The task is to find the biaxial strain in the (0001) plane at which Si3GeC4 (P3m1) has a band gap of 1.771 eV. A deviation of 0.005 eV is allowed. Each run uses PBEsol in VASP 6.6.1. The runs are limited to -1.5, -1, -0.5 and 0 %.

At 0 %, the first run gives 1.866 eV.

The first run was made at an extreme setting. Its result was too high. That leaves only the settings on one side. The next choice is -1 %, which gives 1.812 eV.

By a straight line through the last two points, the target lies at about -1.76 %. We run at -1.5 %, the nearest setting. This gives 1.774 eV.

The value lies within the tolerance. We stop after three runs.